We have been working through 12 crystals of space group I4/mmm to find one with a volume per atom of 18.67 Å³, within 0.60 Å³, by calculating the volume per atom of each candidate in turn with LDA in SIESTA. The table below gives the mean atomic mass of each candidate, which was known before the search began.

```
candidate   mean atomic mass (u)
Hf4TiN5                    83.19
SrRu2As2                   87.92
TlNi2S2                    77.18
ZnBi2                     161.11
Mn2TlS2                    75.68
SnPb2Se3                  128.34
V4Zn5                      58.96
Ba2NbO4                    61.65
Li2Nb2PbO7                 43.24
ScCu2                      57.35
Ti2In                      70.18
HfTa2O6                    70.71
```

The selection was guided by the trend seen earlier for crystals of space group I4/mmm, in which a higher mean atomic mass mostly comes with a larger volume per atom.

For Li2Nb2PbO7, the first candidate, the volume per atom turned out to be 11.43 Å³. This is too low, so we turned next to a crystal with a higher mean atomic mass, namely SrRu2As2, whose mean atomic mass is 87.92 u. It gave 18.67 Å³. That matches the target of 18.67 Å³, and the search was complete.